We want to find the pressure at which the mean nearest-neighbour distance of Ge4Te3Se (Pm) reaches 2.7085 Å, within 0.0005 Å. To answer this, we run PET-MAD-S 1.6 calculations in UPET. Keep in mind that runs are possible at 0, 2, 4 and 6 GPa and at no other settings.

A first run at 0 GPa gives a value of 2.7155 Å. We know that pressure usually brings the atoms closer together. With the current value too high, this points to 2 GPa as the next setting, and the run there gives 2.7128 Å. Fitting a straight line to the last two points, we expect the target at roughly 5.2 GPa. The closest available choice, 6 GPa, yields 2.7055 Å. If we draw a straight line through the last two results, it meets the target near 4.4 GPa. We therefore run at 4 GPa, the closest available setting, and obtain 2.7088 Å. Since this falls within the tolerance, the search ends after four runs.